For NbSbO4 (Cmmm), the pressure is adjusted until the calculated density lies within 0.02 g/cm³ of 5.85 g/cm³. All runs use PET-OMat-S in UPET. Calculations are available only at the following settings: 0, 4, 8 and 12 GPa.

The first run, at 0 GPa, gives 5.54 g/cm³. The setting 4 GPa is chosen next, since the value so far is too low and pressure raises the density. The calculation at 4 GPa gives 5.71 g/cm³.

From the last two runs a linear estimate gives about 7.3 GPa, so the next run is at 8 GPa, the nearest setting to it. It returns 5.86 g/cm³. With this result the target of 5.85 g/cm³ is reached within the tolerance, and the search stops.